# Setting the lattice parameter a of KLaSn2O6 (P4/mmm) by varying the share of Sn replaced by Zr

The task is to find the share of Sn replaced by Zr at which KLaSn2O6 (P4/mmm) has a lattice parameter a of 4.0779 Å, to within 0.0030 Å. Each run uses r2SCAN+D3(BJ)-ATM in the unnamed plane-wave code. Runs can only be done at 0, 25, 50, 75 and 100 %. Nothing in between is available.

A first run at 25 % gives a value of 4.0617 Å. The value is below the target. To find the direction, a second run is made at 0 %, giving 4.0413 Å. From a linear estimate through the last two points, the target lies near 45 %. The closest available setting, 50 %, yields 4.0767 Å. That is close enough to the target of 4.0779 Å, so the search stops here after three runs.

For reference, the runs are collected here in the order in which they were carried out.

```
share replaced (%)   a (Å)
25                  4.0617
0                   4.0413
50                  4.0767
```